Finding a crystal with a set formation energy among crystals that contain yttrium

Which of 10 crystals that contain yttrium reaches a formation energy of -3.2647 eV/atom, within 0.1000 eV/atom? We answer this with MACE-MPA-0 in MACE, calculating one candidate at a time.

Earlier calculations give the mean nearest-neighbour distance of each candidate, listed below.

```
candidate    structure  mean nearest-neighbour distance (Å)
YNi2Ge2         I4/mmm                               2.5155
YAu2Si2         I4/mmm                               2.5940
YGa2N3            Immm                               2.1333
YTiSO2          P4/mmm                               2.1986
LuYAu6            R-3m                               2.9373
YSc2AlN4            P1                               2.1138
YAg2            I4/mmm                               3.0518
CsRbY2Cd2N4       P222                               2.5194
YScAl2O6          P3m1                               2.0413
YAlO3               R3                               2.0036
```

This trend holds for crystals that contain yttrium in earlier results: as the mean nearest-neighbour distance gets larger, the formation energy mostly gets higher. It guides which candidate comes next.

1. For LuYAu6, the first candidate, the calculation yields -0.6660 eV/atom.
2. To bring the value down, the next candidate is YSc2AlN4, with a smaller mean nearest-neighbour distance of 2.1138 Å. It gives -1.5819 eV/atom.
3. The result exceeds the target. We pick YAlO3, with a smaller mean nearest-neighbour distance of 2.0036 Å, and obtain -3.2384 eV/atom.

This crystal meets the target, and the search ends.